## Finding the share of Se replaced by Bi that gives Ga2HgSe4 (I-4) a target distance to the site's neighbours

We want to find the share of Se replaced by Bi at which Ga2HgSe4 (I-4) has a distance to the site's neighbours of 2.50 Å, to within 0.01 Å, using PBEsol in the unnamed code. Because runs can only be done at 0, 5, 12.5 and 25 %, the question has to be settled at one of these settings.

At 5 %, the first calculation yields 2.74 Å.

This is too high, and a single run does not tell us which way to go, so a second run is made at 25 %. It gives 2.78 Å.

Since the last step took us further from the target, the next run is at 0 %, on the opposite side, and gives 2.50 Å.

The result is within the tolerance, which completes the search after three runs.

Here is the full list of runs from this page, kept in the order we ran them.

| share replaced (%) | mean distance to neighbours (Å) |
|---|---|
| 5 | 2.74 |
| 25 | 2.78 |
| 0 | 2.50 |